A screen of crystals of two elements for a chosen band gap

This search looks among 12 crystals of two elements for one whose band gap equals 5.871 eV, within 0.200 eV. Candidates are calculated one after the other with revPBE in SIESTA. Previous calculations have determined the mean nearest-neighbour distance of each candidate. These values are collected in the table below.

```
candidate    structure  mean nearest-neighbour distance (Å)
CaPt5           P6/mmm                               2.7822
SiO2            P3_121                               1.6403
CdPd           WC type                               2.8566
Si2Ge            P-3m1                               2.4202
NiS          rock salt                               2.3762
RuSi             P2_13                               2.4020
NbP            WC type                               2.5574
ZrO2            rutile                               2.1236
TiO2            P6_222                               1.8276
TaC        zinc blende                               2.0981
MgF2          fluorite                               2.1964
TiO2              Pbcn                               1.8788
```

The choice of candidates is guided by earlier results for crystals of two elements: there, a larger mean nearest-neighbour distance mostly comes with a smaller band gap.

The first calculation is for TaC. Its band gap comes out as 0.000 eV.

Because the value is too low, the search turns to SiO2, which has a smaller mean nearest-neighbour distance (1.6403 Å). The calculation gives 5.782 eV.

This crystal is the one that was looked for, so the search ends here.